**Selecting from crystals of space group Fd-3m by density**

One candidate at a time, the density of 8 crystals of space group Fd-3m is calculated with rigid-ion Morse in LAMMPS until one lies within 0.08 g/cm³ of 5.39 g/cm³. Known in advance, the mean atomic mass of the candidates is shown below.

```
candidate  mean atomic mass (u)
Sc2Ge2O7                     32
TiO2                         27
MgZnO2                       30
Sc2Sn2O7                     40
Gd2Sn2O7                     60
Sc2Si2O7                     23
Sc2Ti2O7                     27
CaMgO2                       24
```

Earlier results for crystals of space group Fd-3m show that those with a higher mean atomic mass mostly have a higher density, and this guides the choice.

Starting with Sc2Ge2O7, the calculation gives 5.04 g/cm³. With the result too low, Sc2Sn2O7 is chosen for its higher mean atomic mass of 40 u. It yields 5.45 g/cm³. This crystal is the one the search was looking for, found after two runs.